At which biaxial strain in the (11-20) plane does ZrB2 (P6/mmm) reach a density of 6.07 g/cm³, within 0.01 g/cm³? This is determined by calculations with r2SCAN in the unnamed plane-wave code. Calculations are available only at -2.4, -1.6, -0.8 and 0 %.

The first run, at −1.6 %, gives 6.24 g/cm³.

The current value is too high. Since stretching a crystal usually lowers its density, the next setting is −0.8 %, which gives 6.16 g/cm³.

A straight line through the last two runs reaches the target at about +0.10 %. The nearest available setting is 0 %, which gives 6.07 g/cm³.

The result matches 6.07 g/cm³ within the tolerance. The search ends after three runs.